The question is which biaxial strain in the (001) plane gives CoPtSiGe (Pm) an in-plane stress of 1.79 GPa, to within 0.40 GPa, and it is answered by PET-OMat-S calculations in UPET. Calculations are available only at -1.5, -0.75, +0.75 and +1.5 %, so the answer has to be chosen from among these settings.

The first run, at -1.5 %, gives -4.25 GPa. As the value we have is too low, we use the fact that more stretching needs more tensile stress to decide where to go next. This points to -0.75 %, for which the calculation gives -2.10 GPa. On a straight line through the last two points, the target lies at about +0.61 %. The closest setting we can use is +0.75 %, and there the result is 1.84 GPa. The result agrees with 1.79 GPa to within the tolerance, and no further runs are needed.